We want to find the biaxial strain in the (111) plane that brings the volume per atom of AlN (rock salt) to 8.42 Å³, give or take 0.03 Å³, using MEAM in LAMMPS. Runs can be done at -2, -1, 0, +1 and +2 %, but not at any setting in between or beyond.

A first calculation at 0 % yields 8.56 Å³. So far the value is too high. Since stretching a crystal usually gives it more volume, the next setting to try is -1 %, which gives 8.41 Å³. That meets the target of 8.42 Å³. The search is complete after two runs. For exactly 8.42 Å³, interpolation between the runs gives a setting of about -0.93 %.